The search covers 9 crystals of space group Pm-3m that contain oxygen for a linear thermal expansion coefficient at 300 K of 17.9 ×10⁻⁶/K ± 0.3 ×10⁻⁶/K. Each candidate is calculated separately with PET-OMAD-S in UPET. For each candidate, the bulk modulus is available from earlier calculations. The values are as follows.

| candidate | bulk modulus (GPa) |
|---|---|
| Mg3ZnO4 | 173 |
| CaMg3O4 | 142 |
| Sc3AlO | 97 |
| CaCd3O4 | 130 |
| Sr3CaO4 | 94 |
| Ca3CdO4 | 115 |
| TaO | 269 |
| Sc3InO | 100 |
| Mg3CdO4 | 153 |

Among crystals of space group Pm-3m that contain oxygen, a higher bulk modulus has mostly gone with a smaller linear thermal expansion coefficient at 300 K in earlier results. The search uses this to choose candidates.

Starting with Sc3InO, the calculated linear thermal expansion coefficient at 300 K is 10.9 ×10⁻⁶/K. The result is below target. Next is Sr3CaO4, with a lower bulk modulus of 94 GPa, giving 18.7 ×10⁻⁶/K. The result is above target. Next is Sc3AlO, with a higher bulk modulus of 97 GPa, giving 12.1 ×10⁻⁶/K. The results and the guiding rule place the required bulk modulus between 94 GPa and 97 GPa, for a target of 17.9 ×10⁻⁶/K. No remaining candidate has a bulk modulus in that range, so the search ends here. The nearest value obtained was 18.7 ×10⁻⁶/K, for Sr3CaO4.